The aim was to find which of 12 crystals that contain selenium had a Young's modulus of 49.8 GPa, within 0.9 GPa. The Young's modulus was calculated for one candidate at a time with r2SCAN+D3(BJ)-ATM in the unnamed code. Each candidate's volume per atom, as obtained in earlier calculations, is given in the following table.

| candidate | structure | volume per atom (Å³) |
|---|---|---|
| Ga3InTeSe3 | P3m1 | 27.4 |
| InSe | P-6m2 | 29.7 |
| ZnCdSe2 | P-4m2 | 25.3 |
| MgZnSeS | P3m1 | 22.5 |
| BaLiAgGeSe4 | I-4 | 25.8 |
| In2SeS | P3m1 | 28.2 |
| ZnCdSe2 | R3m | 25.4 |
| InSe | rock salt | 24.8 |
| SnSeS | P3m1 | 24.9 |
| Mg2SeS | P-4m2 | 24.1 |
| GaSe | P6_3/mmc | 24.8 |
| Zn2SeS | P-4m2 | 20.9 |

Earlier results for crystals that contain selenium showed that those with a larger volume per atom mostly had a lower Young's modulus. This trend guided the choice of candidates. Candidate 1, Ga3InTeSe3, gave a Young's modulus of 41.1 GPa. Since the value fell short of the target, BaLiAgGeSe4 was chosen for its smaller volume per atom of 25.8 Å³. Its result was 46.9 GPa. The last two results, joined by a straight line, pointed to a volume per atom of about 25.0 Å³. Among the remaining crystals, SnSeS was closest at 24.9 Å³, giving 50.0 GPa. This crystal met the target, so the search stopped here.